For SiSn (Cm), we search for the biaxial strain in the (100) plane that gives an in-plane stress of -0.967 GPa, with a tolerance of 0.200 GPa. The calculations use PET-OMAD-S in UPET. You can pick from -2, -1, +1 and +2 %, and no other settings are possible for the runs.

The first setting is -2 %, which gives -2.277 GPa.

The result so far is too low. Since more stretching needs more tensile stress, the next run uses -1 %, which gives -1.106 GPa. That is close enough to -0.967 GPa, and the search ends after two runs.